This search concerns ZnIn2SnO6 (P-6m2) and its lattice parameter a. The target is 3.5998 Å, with a tolerance of 0.0010 Å. The setting to vary is the pressure, and the runs use PBE in SIESTA 5.4.2. The only settings that can be computed are 0, 1.5, 3 and 4.5 GPa.

The search starts at 4.5 GPa. The result is 3.5811 Å. The last value was too low. It is known that pressure usually shortens the lattice parameters. We therefore try 3 GPa. With this setting the result is 3.5894 Å. By a linear estimate, the target lies at about 1.1 GPa. We take the nearest available setting, 1.5 GPa. The result is 3.5997 Å. This value is close enough to 3.5998 Å. The search ends after three runs.